Selecting from oxygen-doped crystals that contain nitrogen by substitution energy

Target substitution energy −3.35 eV, tolerance 0.09 eV, among 9 oxygen-doped crystals that contain nitrogen. Calculations one candidate at a time, PBE in the unnamed code.

Known change in volume per atom per candidate, taken from previous calculations:

```
candidate,crystal structure,defect,change in volume (%)
Zr2Hf2NbN5,R3m,"O-doped, cell of 40 atoms",0.29
Al5GaN6,Cm,"O-doped, cell of 36 atoms",1.03
TaNbN2,Imm2,"O-doped, cell of 32 atoms",0.13
AlN,wurtzite,"O-doped, cell of 48 atoms",0.86
Zr2Hf2N3,R3m,"O-doped, −0.8% biaxial strain in the (0001) plane, cell of 28 atoms",0.05
InN,wurtzite,"O-doped, cell of 36 atoms",0.61
Ti5C2N3,C2/m,"O-doped, cell of 30 atoms",-0.11
CrMo7N8,Cm,"O-doped, cell of 32 atoms",0.50
HfN,rock salt,"O-doped, cell of 32 atoms",0.29
```

For oxygen-doped crystals that contain nitrogen, change in volume per atom and substitution energy have mostly risen together in earlier results: a larger change in volume per atom, a higher substitution energy. Candidates are picked accordingly.

For O-doped Zr2Hf2N3, calculated first, the result is −1.50 eV.

The result is too high. The next candidate is O-doped Ti5C2N3, with a smaller change in volume per atom of −0.11 %. It gives −3.41 eV.

This crystal meets the target within tolerance, found after two runs. End of search.